This search covers 11 crystals that contain lutetium and looks for a band gap of 1.92 eV within 0.10 eV, using PBEsol as implemented in FLEUR MaX-R8.1 for one candidate after another. The crystal structures were relaxed beforehand with PBE, not with the method used for these values.

For every candidate we already know the mean atomic mass. It is listed below.

| candidate | structure | mean atomic mass (u) |
|---|---|---|
| LaLuO3 | I4/mcm | 72.4 |
| ErLu | WC type | 171.1 |
| NaLuSeS | I4_1md | 77.2 |
| LuHfNbAl | Pmm2 | 118.3 |
| K2LuAgCl6 | Fm-3m | 57.4 |
| LuMn6Ge2Sn4 | P6/mmm | 86.5 |
| LuGaIn2O6 | P-6m2 | 57.0 |
| La3LuO6 | R-3 | 68.8 |
| Rb2LaLuS4 | C2/m | 76.6 |
| LaLuGa2O6 | P4/mmm | 54.9 |
| LuHf | WC type | 176.7 |

Among crystals that contain lutetium, a higher mean atomic mass mostly goes with a smaller band gap, according to earlier results. This tells us where to look first.

For LaLuO3, the first candidate, the band gap is 2.27 eV. Above target, so we go to LuMn6Ge2Sn4, whose mean atomic mass is higher at 86.5 u. Result: 0.00 eV. Drawing a straight line through the last two points, we expect the target near a mean atomic mass of 74.6 u. So we take Rb2LaLuS4 (76.6 u) and get 2.31 eV. Fitting a straight line to the last two results gives an estimated mean atomic mass of 78.3 u. NaLuSeS, at 77.2 u, is the best match left. It yields 1.86 eV. That is within the tolerance, so this is the crystal we were looking for.